**Searching crystals of space group C2/m for a target Fermi velocity**

Among 10 crystals of space group C2/m, we look for a Fermi velocity of 5.3 ×10⁵ m/s, give or take 0.3 ×10⁵ m/s. The candidates are calculated one after another using PBEsol in GPAW. Here is the mean nearest-neighbour distance of each candidate, as found in earlier calculations.

| candidate | mean nearest-neighbour distance (Å) |
|---|---|
| RhRu | 2.65 |
| CdCuS2 | 2.37 |
| AlPb | 2.98 |
| Al3Ir | 2.61 |
| AlGaSbAs | 2.73 |
| In3Au | 2.87 |
| InSn | 3.29 |
| MgCuS2 | 2.37 |
| Cu3Ag | 2.57 |
| NiCu2Pt | 2.53 |

In earlier results for crystals of space group C2/m, mean nearest-neighbour distance and Fermi velocity mostly rise together: a larger mean nearest-neighbour distance tends to mean a higher Fermi velocity. We start with Al3Ir, whose Fermi velocity comes out as 5.9 ×10⁵ m/s. Too high. We move to Cu3Ag, whose mean nearest-neighbour distance is smaller at 2.57 Å, and get 10.2 ×10⁵ m/s. Against expectation, Cu3Ag ends up further from the target. The mean nearest-neighbour distance is only part of the picture, and the search continues. Since the result is above the target, we pick a crystal with a smaller mean nearest-neighbour distance, namely CdCuS2 (2.37 Å). It gives 5.3 ×10⁵ m/s. This is close enough, so the search ends with this crystal after three runs.